Target minimum direct gap in crystals of three elements

The question is which of 14 crystals of three elements has a minimum direct gap of 4.20 eV, within 0.20 eV. The minimum direct gap is calculated with G0W0@PBE in VASP, one candidate after the other. Before these calculations, all structures had been relaxed with PBE+D3(BJ).

For all candidates, the mean atomic mass is known in advance:

\begin{tabular}{lrr}
\hline
candidate & structure & mean atomic mass (u) \\
\hline
GaInSe2 & P-3m1 & 86 \\
GaIn3S4 & P3m1 & 68 \\
In4Se3S & Pm & 91 \\
Al4PN3 & P-6m2 & 23 \\
Mg2BrCl3 & P3m1 & 39 \\
KNbCl6 & F-43m & 43 \\
Ga2TeSe & P3m1 & 87 \\
Sb2TeSe2 & R-3m & 106 \\
LiInBr4 & Cmmm & 74 \\
ScInO3 & P3m1 & 42 \\
MoAsBr & R3m & 84 \\
ScAlO3 & P3m1 & 24 \\
SiPbP2 & R3m & 74 \\
WTeSe & P-6m2 & 130 \\
\hline
\end{tabular}

For crystals of three elements, earlier results link the two properties. Those with a higher mean atomic mass mostly have a smaller minimum direct gap. The next candidate is chosen on this basis.

First candidate: GaIn3S4. Result: 1.52 eV.

Below the target, so we move to a lower mean atomic mass. ScAlO3 has 24 u and gives 5.43 eV.

A straight line through the last two results points to a mean atomic mass of about 38 u. So Mg2BrCl3, with 39 u, is next. This gives 7.19 eV.

Mg2BrCl3 goes the wrong way. The mean atomic mass alone does not decide the result. We continue. With the last result too high, KNbCl6 is chosen next for its higher mean atomic mass of 43 u. Its calculation gives 4.18 eV.

This crystal meets the target of 4.20 eV. The search ends here.